For SiC (wurtzite), the thickness of a hydrogen-capped film with (11-20) faces is varied until the minimum direct gap comes to 3.71 eV within 0.04 eV, with each run calculated by BLYP+D3 in SIESTA. The crystal structures used here had been relaxed beforehand with PBEsol. The available settings are 4.6, 6.2, 7.7 and 9.2 Å, and runs at settings in between are not possible.

The first run, at 9.2 Å, gives 3.17 eV. Too low at the extreme setting means the remaining settings are all on one side. The next run uses 6.2 Å and returns 3.71 eV. This lies within the tolerance, so the search ends here.